## The density of Li2S (antifluorite) as a function of share of Li replaced by Na

At which share of Li replaced by Na does the density of Li2S (antifluorite) come to 1.869 g/cm³, within 0.010 g/cm³? We answer this with PBEsol calculations in SIESTA 5.4.2. Calculations are available only at 0, 16.7, 50, 83.3 and 100 %.

The calculation at 50 %, the starting point, gives 1.739 g/cm³.

This is below the target, and a single run does not show which way to move, so a second run is made at 100 %. It gives 1.863 g/cm³. This value falls within the tolerance, and no further runs are needed.